The goal is to find the pressure at which the mean nearest-neighbour distance for SiC (P6_3mc) comes to 1.8951 Å, within 0.0010 Å. I ran PET-OMat-S calculations in UPET at several settings. The calculations can only be done at 0, 3, 6 and 9 GPa. Any answer has to come from that set.

The first run, at 9 GPa, gives 1.8699 Å.

The value so far is too low. Since pressure usually brings the atoms closer together, the next setting to try is 3 GPa, which gave 1.8858 Å.

From the last two runs, a linear estimate gives about -0.5 GPa. The next run is at 0 GPa, the closest setting available, and it gives 1.8944 Å.

That sits within the tolerance of the target, so no further runs are needed. Total: three runs.